This search looks for the biaxial strain in the (0001) plane at which GaInS2 (P-3m1) has a maximum zone-centre phonon frequency without LO shift of 313 cm⁻¹, within 1 cm⁻¹. Each run uses PBE+D3(BJ) in VASP. Runs are available only at -1.5, -0.75, 0, +0.75 and +1.5 %.

The search starts at 0 %. The result is 323 cm⁻¹. The value is above the target. The direction is not yet known. A second run at +1.5 % gives 314 cm⁻¹. This value lies close enough to the target of 313 cm⁻¹. The search is complete.